At which strain along [110] under uniaxial stress does the mean nearest-neighbour distance of ZnIn2O4 (spinel) reach 2.060 Å, within 0.001 Å? This is answered here by calculations with PET-OMAD-S in UPET. The runs were limited to -2, -1, 0, +1 and +2 %, and any answer has to be chosen from among these settings.

At 0 %, the starting point, the result is 2.067 Å. The value so far is too high. Since stretching a crystal usually moves its atoms apart, the next setting to try is −1 %, which gives 2.064 Å. Drawing a straight line through the last two points gives about −2.3 % for the target. The nearest setting we can use is −2 %. It gives 2.060 Å. Since this lies within the tolerance, the search is finished.